# The band gap across crystals that contain mercury and the search for a chosen value

Which of 12 crystals that contain mercury reaches a band gap of 1.001 eV, within 0.070 eV? To answer this, the band gap is calculated with HSE06@PBE in GPAW 26.7.0, one candidate after another. The crystal structures used in these calculations had previously been relaxed with PBE+D3(BJ).

For all candidates the mean atomic mass is known in advance, as the following table shows.

| candidate | mean atomic mass (u) |
|---|---|
| CdHg3I8 (Pmm2) | 144.12 |
| CdHg3Br8 (Pmm2) | 112.78 |
| HgS (P3_221) | 116.33 |
| MgHgI4 (P2_1/m) | 122.08 |
| HgPbSe2 (R3m) | 141.43 |
| MgHgCl4 (P-4m2) | 61.12 |
| CdHgI2Br2 (Pmm2) | 121.10 |
| CdHgCl4 (P-4m2) | 75.80 |
| CdHgBr4 (P-4m2) | 105.44 |
| Cd3HgBr3Cl5 (Cm) | 79.57 |
| Hg3AsSe4I (P6_3mc) | 124.39 |
| CdHgBr2Cl2 (P2_1/m) | 90.62 |

Previous results for crystals that contain mercury suggest an opposing trend: where the mean atomic mass is higher, the band gap is mostly smaller, and the search draws on this.

For the first candidate, CdHg3Br8, the result is 2.552 eV.

With the value too high, the next choice is HgPbSe2, which has a higher mean atomic mass of 141.43 u and gives 1.001 eV.

It follows that this is the crystal being looked for, found after two runs.